SnTeO4 (Cmmm): volume per atom as a function of pressure

The question addressed was at what pressure the volume per atom of SnTeO4 (Cmmm) would be 13.06 Å³, with a tolerance of 0.06 Å³. It was answered by a series of PBE+D3(BJ) calculations in CP2K 2026.2. Runs were possible only at the following settings: 0, 5, 10 and 15 GPa.

The first run, at 0 GPa, gave 13.87 Å³.
The current value was too high, and because pressure lowers the volume per atom, the search turned to the side this implied. At 5 GPa the result was 13.44 Å³.
Drawing a straight line through the two most recent results gave an estimate of about 9.4 GPa. At 10 GPa, the nearest setting available, the value was 13.08 Å³.
The value was within the tolerance, so the search concluded after three runs.